**A worked search: Fermi velocity across crystals of space group R-3m that contain gold**

We have 11 crystals of space group R-3m that contain gold. We want one with a Fermi velocity of 12.5 ×10⁵ m/s, give or take 0.4 ×10⁵ m/s. Each candidate is calculated in turn, using PBEsol in Quantum ESPRESSO. Earlier calculations give the mean nearest-neighbour distance of each candidate. They are listed below.

```
candidate	mean nearest-neighbour distance (Å)
AgAuO2	2.09
Zn3Au	2.67
InAu	2.82
AuSbS2	2.69
Ni3Au	2.47
AlAu	2.69
Cu3Au	2.54
InAuO2	2.08
FeNi2Au	2.49
Ag3Au	2.86
TlAuO2	2.37
```

In earlier results for crystals of space group R-3m that contain gold, mean nearest-neighbour distance and Fermi velocity mostly rise together. So we pick candidates by their mean nearest-neighbour distance.

Candidate one is AgAuO2, with a result of 3.2 ×10⁵ m/s. Since the value is too low, a crystal with a larger mean nearest-neighbour distance is chosen next. This is Zn3Au, with 2.67 Å, and it gives 10.2 ×10⁵ m/s. A linear estimate from the last two results points to a mean nearest-neighbour distance near 2.86 Å. The closest remaining candidate is Ag3Au, with 2.86 Å. Its result is 13.3 ×10⁵ m/s. A linear estimate gives a mean nearest-neighbour distance of about 2.81 Å. We choose InAu, whose mean nearest-neighbour distance of 2.82 Å is the closest remaining. The calculation gives 12.5 ×10⁵ m/s. That is our crystal. In total we made four runs.